On locating a prescribed band gap among crystals of 5 elements

The aim is to identify, among 10 crystals of 5 elements, one with a band gap of 2.7 eV within 0.1 eV. The candidates are calculated one after the other with HSE06 in VASP. Relaxation of the crystal structures had been carried out with r2SCAN before the present calculations were made. The following table gives the mean atomic mass of the candidates, which is available before any calculation is made.

\begin{tabular}{lrr}
\hline
candidate & structure & mean atomic mass (u) \\
\hline
AlIn3Cu2Au2Te8 & C2 & 119.58 \\
ScAlGaInAs4 & Pm & 69.52 \\
Li2LaYCu4P4 & P-3m1 & 51.65 \\
Zr2Zn4SiGeN8 & P1 & 41.05 \\
Cu2HgGeSeS3 & Cm & 71.93 \\
MgZnSiGeP4 & I-4 & 39.29 \\
CaCu2SiSeS3 & Cm & 46.30 \\
KBaZrNbO6 & F-43m & 45.66 \\
Sc3Al3Ga2B4N12 & P3 & 23.61 \\
In2CdSnAsP3 & Cm & 78.58 \\
\hline
\end{tabular}

In earlier results for crystals of 5 elements, the band gap mostly falls as the mean atomic mass rises, a higher mean atomic mass going with a smaller band gap. This trend guides the selection.

The search begins with KBaZrNbO6, and its band gap is found to be 3.7 eV. This result is too high, so a crystal with a higher mean atomic mass is taken next: Cu2HgGeSeS3, with a mean atomic mass of 71.93 u. It gives 1.0 eV. From a straight line through the two most recent results, a mean atomic mass of about 55.39 u is expected to meet the target. The next candidate is Li2LaYCu4P4, whose mean atomic mass of 51.65 u comes closest, and the result is 0.0 eV. For Li2LaYCu4P4, the result departs from the target instead of approaching it. The mean atomic mass therefore cannot be the sole guide, and the search goes on. Since the value falls short of the target, a candidate with a lower mean atomic mass is chosen, namely CaCu2SiSeS3 (46.30 u). The calculation yields 2.7 eV. Since this value lies within the tolerance, the crystal is identified as the one that was sought, four runs having been made in all.